## Search over pressure for the lattice parameter c of MgMn3Cd2Te6 (P4/mmm)

The question was at which pressure the lattice parameter c of MgMn3Cd2Te6 (P4/mmm) reached 17.2925 Å, within 0.0200 Å. It was answered with PBEsol calculations in GPAW. Runs were available for 0, 1, 2 and 3 GPa, and only for these.

A first run was made at 1 GPa. It gave 17.4998 Å.

3 GPa was run next and gave 17.2920 Å. It lay on the side indicated by physics, since pressure usually shortens the lattice parameters and the value so far had been too high.

This was within the tolerance, and the search ended after two runs.